### Finding the share of Te replaced by Se that gives IrTe2 (C2/m) a target lattice parameter b

We look for the share of Te replaced by Se at which IrTe2 (C2/m) has a lattice parameter b of 3.839 Å, within 0.010 Å, using PBE calculations in CP2K 2026.2. Calculations are available only at the following settings: 0, 16.7, 50, 83.3 and 100 %.

Starting at 100 %, the run gives 3.792 Å. The opening run took the outermost setting and fell short of the target. This leaves a single direction open. Moving to 50 % gives 3.944 Å. The last two runs, joined by a straight line, point to about 85 %. The run at 83.3 %, the nearest setting, gives 3.845 Å. That falls within the tolerance, which ends the search. It took three runs in total.